This search goes through 15 crystals that contain silicon to find one whose minimum direct gap is 1.670 eV, within 0.200 eV. Candidates are run one at a time with r2SCAN+rVV10 in VASP. The geometries used here come from an earlier relaxation with PBE.

For every candidate, the mean atomic mass is known beforehand and given below.

| candidate | structure | mean atomic mass (u) |
|---|---|---|
| ZnSiO3 | R-3 | 28.29 |
| Hf5SiN8 | F-43m | 73.76 |
| ZnSiO3 | C2/m | 28.29 |
| SiO2 | P3_221 | 20.03 |
| Si2Ge | P-3m1 | 42.93 |
| HfSi5N8 | R-3m | 30.78 |
| SiGeSn2O8 | Cmm2 | 38.84 |
| Zr2Si3Ge5 | R3m | 62.99 |
| Si3GeO8 | Cmmm | 23.74 |
| Si2SnO6 | C222 | 30.10 |
| Si7Ge5 | P3m1 | 46.65 |
| Zn2SiSnO6 | R3 | 37.35 |
| SiO2 | P6_222 | 20.03 |
| ZnSiSb2 | I-42d | 84.25 |
| SiO2 | P3_121 | 20.03 |

Earlier results for crystals that contain silicon show that those with a higher mean atomic mass mostly have a smaller minimum direct gap. This guides which candidate to try next.

First up is ZnSiO3 (R-3), with a result of 4.464 eV. Too high, so we choose a higher mean atomic mass. The next candidate is Zr2Si3Ge5 (62.99 u), which gives 0.447 eV. The linear estimate from the last two results is a mean atomic mass of about 52.43 u. We take Si7Ge5, the nearest candidate left with 46.65 u, and obtain 0.991 eV. The result is below the target. We move to a crystal with a lower mean atomic mass, SiGeSn2O8 at 38.84 u, and obtain 1.762 eV. This crystal therefore meets the target of 1.670 eV, and the search is complete after four runs.